Among 10 crystals that contain nitrogen, the one with a longitudinal speed of sound of 5.92 km/s, within 0.10 km/s, is sought. Candidates are calculated one after another with SevenNet-l3i5, using SevenNet 0.13.0. The table below lists each candidate together with its mean atomic mass, which is already known.

\begin{tabular}{lrr}
\hline
candidate & structure & mean atomic mass (u) \\
\hline
TiV4CN4 & P3m1 & 32.0 \\
SiGe5N8 & R-3m & 35.9 \\
CdGeN2 & R3m & 53.3 \\
ZrHfN2 & P4/nmm & 74.4 \\
Sc2AlIn3N6 & P2/m & 45.4 \\
Zr2HfN3 & C2/m & 67.2 \\
Hf2Ta3NbN6 & P-6m2 & 89.7 \\
HfMoN2 & P-3m1 & 75.6 \\
Sn3N4 & I-43d & 58.9 \\
AlGaInN3 & I4mm & 42.3 \\
\hline
\end{tabular}

Among crystals that contain nitrogen, earlier calculations indicate that those with a higher mean atomic mass generally have a lower longitudinal speed of sound, and the selection was made on this basis.

ZrHfN2 is calculated first and gives 6.33 km/s.

The result lies above the target, so HfMoN2, whose mean atomic mass is higher at 75.6 u, is calculated next. It yields 6.55 km/s.

Contrary to the rule of thumb, HfMoN2 gives a value further from the target. The mean atomic mass is therefore not the sole factor, and the search goes on. Since the result is too high, Hf2Ta3NbN6 is chosen next for its higher mean atomic mass of 89.7 u. Its calculated value is 5.99 km/s.

Its value lies within the tolerance, and it is thus the crystal sought.